**Cr3GaN (Pm-3m): finding the biaxial strain in the (001) plane that gives the wanted density of states near the Fermi level**

Question: at which biaxial strain in the (001) plane does the density of states near the Fermi level of Cr3GaN (Pm-3m) reach 0.961 states/eV per atom, within 0.004 states/eV per atom? Calculations with PBEsol in Quantum ESPRESSO are used to find out. The available settings are -3.6, -2.4, -1.2 and 0 %, and no others can be run.

Beginning with 0 %, the value comes out at 0.992 states/eV per atom. With the first run at the end of the range and the result too high, the search can only go one way. -1.2 % comes next and gives 0.963 states/eV per atom. Close enough to 0.961 states/eV per atom. Stopped after two runs.